**Finding the biaxial strain in the (100) plane that gives ReMoO5 (Cc) the wanted in-plane stress**

We want to find the biaxial strain in the (100) plane at which ReMoO5 (Cc) has an in-plane stress of -5.39 GPa, give or take 0.50 GPa. To find it, we run PBE in VASP. The set of possible runs is limited to -2, -1, +1 and +2 %.

We start at +1 % and get 2.57 GPa. The current value is too high. It is known that more stretching needs more tensile stress. Following that, the next setting is -1 %, with a result of -2.76 GPa. A straight line through the last two results hits the target at roughly -2.0 %. The nearest setting to that is -2 %, which gives -5.56 GPa. Since this is within the tolerance of the target value, there is no need for another run.